For 11 crystals of space group P-3m1, the maximum atomic spin moment is computed one by one with PBE using GPAW, until a value of 2.60 μB within 0.10 μB is found. The geometries used here had been relaxed with PBEsol.

Earlier calculations have given the density of states near the Fermi level for every candidate. These values are collected below.

| candidate | DOS within 0.2 eV of the Fermi level (states/eV per atom) |
|---|---|
| CrPtTe2 | 0.64 |
| CaMn2Te3 | 0.32 |
| K2IrF6 | 0.76 |
| MnFeTe2 | 0.59 |
| CaMn2Se3 | 0.23 |
| VCo2N3 | 0.73 |
| Co2Cu | 0.72 |
| MnPdTe2 | 0.51 |
| CoCuPd | 0.92 |
| CrPtTe4 | 0.30 |
| NiPt | 1.87 |

Among crystals of space group P-3m1, those with a higher density of states near the Fermi level have mostly been found to have a smaller maximum atomic spin moment. The choice is guided accordingly. A first calculation is made for CrPtTe2, giving 2.86 μB. As the value lies above the target, VCo2N3 is selected, having a higher density of states near the Fermi level of 0.73 states/eV per atom. It gives 0.63 μB. Too low a value calls for a lower density of states near the Fermi level, and Co2Cu, with 0.72 states/eV per atom, is calculated next, yielding 1.60 μB. On the basis of the results obtained and the rule by which the search was guided, the wanted crystal is expected to have a density of states near the Fermi level between 0.64 states/eV per atom and 0.72 states/eV per atom. No untried candidate falls within this range, and the search is therefore closed without a match. The closest result, 2.86 μB, was obtained for CrPtTe2.